Searching films with (001) faces for a wanted work function

There are 9 films with (001) faces to choose from. We look for one with a work function of 4.570 eV, within 0.070 eV. The work function is calculated with PBEsol in GPAW 26.7.0, one candidate at a time. For each candidate, the mean nearest-neighbour distance is already known from previous calculations. The table collects them.

```
candidate       crystal structure                     film  mean nearest-neighbour distance (Å)
TiW2Si2Ge(001)                  –  12 Å, Ti at the surface                               2.6050
TiCuSi(001)                     –   9 Å, Si at the surface                               2.5350
Fe(001)                       fcc                    7.3 Å                               2.3895
Nb2WMo2(001)                 C2/m                    8.2 Å                               2.6149
NiCu4Ru2(001)                   –   8 Å, Ru at the surface                               2.4973
ZrB12(001)                  Fm-3m                   11.1 Å                               1.7445
KFeCl3(001)                  Pnma                   21.3 Å                               2.5392
CoGe(001)                   P2_13                    9.1 Å                               2.3423
NiB(001)                        –    9 Å, B at the surface                               1.9285
```

We know something about films with (001) faces from earlier results. When their mean nearest-neighbour distance rises, their work function mostly falls. So a candidate with a larger mean nearest-neighbour distance likely has a smaller work function.

ZrB12(001) is calculated first. Its work function is 5.273 eV.

This is too high. So we pick a crystal with a larger mean nearest-neighbour distance: NiB(001), with 1.9285 Å. It gives 5.318 eV.

The result for NiB(001) moved away from the target. This goes against the rule of thumb. So the mean nearest-neighbour distance is not all that counts. We continue the search. We are above the target. Next is CoGe(001), with a larger mean nearest-neighbour distance of 2.3423 Å. Its result is 4.565 eV.

The result is close enough to the target. This crystal is the answer.